**Finding the share of S replaced by Se at which ZrHf2TeS5 (single layer) reaches a target mean nearest-neighbour distance**

To find the share of S replaced by Se that brings the mean nearest-neighbour distance of ZrHf2TeS5 (single layer) to 2.5799 Å (tolerance 0.0060 Å), we ran a series of PBE calculations in CP2K. Only the settings 0, 40, 60, 80 and 100 % are accessible in the present set of runs.

At 40 %, the initial calculation yields 2.6123 Å.

To establish a direction after this too-high value, we calculated at 60 %, obtaining 2.6270 Å.

Because the previous step led away from the target, we tried 0 % instead, which yields 2.5766 Å.

The result agrees with the target of 2.5799 Å within the tolerance, so the search stopped here.